The task: find the strain along [001] under uniaxial stress at which Cd6TeSe3S2 (Pm) has a uniaxial stress of 1.4 GPa, within 0.1 GPa. We use Stillinger-Weber in LAMMPS 22 Jul 2025 for each run. Pick from -1.6, -0.8, +0.8 and +1.6 %. Those are the only settings we can run.

The first try is at -0.8 %, and it gives -0.7 GPa. The last value was too low. Since more stretching needs more tensile stress, the right move is toward +1.6 %. The result there is 1.4 GPa. Good, that is within the tolerance. No more runs are needed.